# Search over biaxial strain in the (0001) plane for a target strain normal to the plane of WMoTe3S (P3m1)

This section determines the biaxial strain in the (0001) plane for which WMoTe3S (P3m1) has a strain normal to the plane of 0.5 %, with a tolerance of 0.1 %. The calculations were done with VASP at the rev-vdW-DF2 level. Runs are limited to -2, -1, +1 and +2 %.

At +2 %, the calculated value is -1.0 %.

Given that the present value is too low and that a crystal that is stretched in a plane usually gets thinner across it, the appropriate next setting is -1 %. It gives 0.5 %. The deviation from the target is within the tolerance, which ends the search.